For LiGaO2 (R-3m), the strain along [11-20] under uniaxial stress giving a volume per atom of 9.01 Å³ within 0.01 Å³ is sought through PBEsol calculations in SIESTA. Within this study, simulations are restricted to -1.2, 0, +1.2 and +2.4 %.

Starting from +2.4 %, the result is 9.13 Å³. Physical reasoning sets the next step: stretching a crystal usually gives it more volume. As the value is too high, the search continues at +1.2 % and obtains 9.07 Å³. Next comes 0 %, the setting closest to the linear estimate of about 0.0 %. It gives 9.01 Å³. This value is within the tolerance, and the search stops here after three runs.